# Finding the biaxial strain in the (0001) plane that gives Be3Cd3Se5S (P3m1) a chosen volume per atom

The aim here is a volume per atom of 20.9 Å³ for Be3Cd3Se5S (P3m1), to within 0.1 Å³, by adjusting the biaxial strain in the (0001) plane. Each trial is a calculation with PET-MAD-S 1.6+D3(BJ) in UPET 0.3.1. It helps to keep in mind that the calculations cover just -4.5, -3, -1.5 and 0 %, and nothing beyond these settings.

The search opens at 0 %, with a result of 21.8 Å³.

With the current result too high, physics offers a clear hint: stretching a crystal usually gives it more volume. Following that hint, the search moves to -3 %, which gives 20.8 Å³. The target of 20.9 Å³ has now been reached closely enough, and the search finishes after two runs.